In this section I look for the biaxial strain in the (001) plane that brings the volume per atom of HfTiO4 (C2/m) to 12.68 Å³, within 0.03 Å³, with calculations done in VASP at the PBEsol level. Only the settings -2.4, -1.2, 0, +1.2 and +2.4 % were available for the runs.

Starting at −1.2 %, the calculation returns 12.39 Å³.

Physics gives a clear hint here: stretching a crystal usually gives it more volume. With the value too low, the next setting to try was 0 %, and it produced 12.54 Å³.

From a linear estimate based on the last two runs, the target should be reached at about +1.1 %. Running at the nearest available setting, +1.2 %, gives 12.70 Å³.

Since this result lies within the tolerance, the search was complete after three runs.

For reference, every run from this search is collected in the following table, in the order they were made.

```
strain (%)  volume per atom (Å³)
−1.2                       12.39
0                          12.54
1.2                        12.70
```